Among 10 crystals of space group Cm, the aim is to find one with a minimum direct gap of 1.712 eV, within 0.060 eV, by calculating the minimum direct gap with r2SCAN in GPAW for one candidate after another.

The formation energy of each candidate is known from earlier calculations and is listed below.

```
candidate	formation energy (eV/atom)
Y3Sc2Al3N8	-1.649
ZrSnSe2S2	-1.027
Sc2TiGeO7	-3.157
Ga4InSb5	-0.240
Al5InAs5P	-0.598
AlGa2BSb4	-0.018
Al4InSb5	-0.271
Ge2SnS3	-0.265
Sc2Ge2Te4S	-0.847
In5AsP4	-0.387
```

For crystals of space group Cm, earlier results indicate that the minimum direct gap is mostly smaller where the formation energy is higher. The search uses this as a guide. For In5AsP4, the first candidate, the result is 0.812 eV. Next, because the value is too low, comes ZrSnSe2S2, whose formation energy of -1.027 eV/atom is lower. Its result is 0.272 eV. For ZrSnSe2S2, the result moved away from the target, against the rule of thumb, so the formation energy is evidently not all that counts. The search goes on. Since the result is too low, the next candidate has a lower formation energy. This is Y3Sc2Al3N8, at -1.649 eV/atom, and it gives 1.754 eV. Since this is within the tolerance of the target value, this crystal is the one that was looked for, found after three runs.